Target: mean nearest-neighbour distance of Ge (R-3) equal to 2.380 Å ± 0.003 Å, varying the share of Ge replaced by Si. Method: Tersoff, run in LAMMPS. The set of permitted settings is restricted to 0, 12.5, 50, 87.5 and 100 %.

The search begins at 100 %, where the value obtained is 2.370 Å.

An extreme setting was used first and gave a value below the target. The search is thus confined to the settings on the opposite side, of which 87.5 % is taken next. It yields 2.378 Å. The tolerance is met, and no further runs are needed. The search took two runs.